For MgGeO3 (Cmcm), we look for the biaxial strain in the (100) plane that gives a band gap of 2.781 eV, to within 0.010 eV. Each run is an LDA calculation in GPAW. We did not relax the structures with the same method: that step had already been done with r2SCAN. We can carry out runs at -1, -0.5, 0, +0.5 and +1 % and at no other settings.

Our first calculation is made at +1 %. It gives 2.715 eV. An extreme setting was used first, and it produced a value below what we want. The search can only go one way from there. The next run, with 0 %, gives 2.837 eV.

By a straight-line estimate from the two latest runs, we need about +0.46 %. The closest setting is +0.5 %, which gives 2.777 eV. This is within the tolerance, and the search ends here after three runs.